Determination of the thickness of a film with (100) faces that gives GaAlN2 (Pmn2_1) a specified electron affinity

Calculations with HSE06@PBE in GPAW 26.7.0 are used to find the thickness of a film with (100) faces at which the electron affinity of GaAlN2 (Pmn2_1) comes to 3.59 eV, to within 0.02 eV. The crystal structures had been relaxed with PBE beforehand. Calculations are available only at 4.8, 6.3, 7.9 and 9.5 Å.

The first run, at 7.9 Å, gives 3.27 eV.

The value lies below the target, but with only one point the direction in which to proceed is undetermined. A run at 9.5 Å gives 3.20 eV.

The previous step proved to be in the wrong direction. The next run is placed on the other side, at 6.3 Å, and returns 3.31 eV.

The result approached the target without reaching it, so the search continues in the same direction. At 4.8 Å the value is 3.59 eV.

This lies within the tolerance, and no further runs are required.